The search covers 11 films with (100) faces. Target: an ionisation energy of 5.49 eV, within 0.10 eV. Each run is one LDA calculation in GPAW 26.7.0 for one candidate. These calculations start from structures relaxed with HSE06.

The table lists the band gap for each candidate. These values come from earlier calculations.

```
candidate,crystal structure,film,band gap (eV)
BiVO4(100),I4_1/amd,11.0 Å,2.500
BeAg2SnS4(100),I-4,14.1 Å,1.299
CdHgS2(100),Pna2_1,7.2 Å,1.083
SrZnAsF(100),P4/nmm,8.1 Å,0.894
InAlN2(100),Pna2_1,8.6 Å,1.062
Ba2SrS3(100),Immm,11.0 Å,1.578
TeO2(100),P2_12_12_1,10.7 Å,2.732
AgSbS(100),Pnma,12.3 Å,0.322
Sn2Te5(100),C2/m,11.7 Å,0.758
Mg2SbN3(100),Cmc2_1,15.4 Å,1.602
Ba2HfSe4(100),I4/mmm,12.8 Å,0.663
```

Earlier results for films with (100) faces show that a larger band gap mostly goes with a higher ionisation energy. This guides the choice.

1. We calculate Sn2Te5(100) first. It gives 4.78 eV.
2. Since the result is too low, we choose a crystal with a larger band gap. This is BeAg2SnS4(100), at 1.299 eV. Its result is 5.52 eV.

The target of 5.49 eV is met by BeAg2SnS4(100), with 5.52 eV.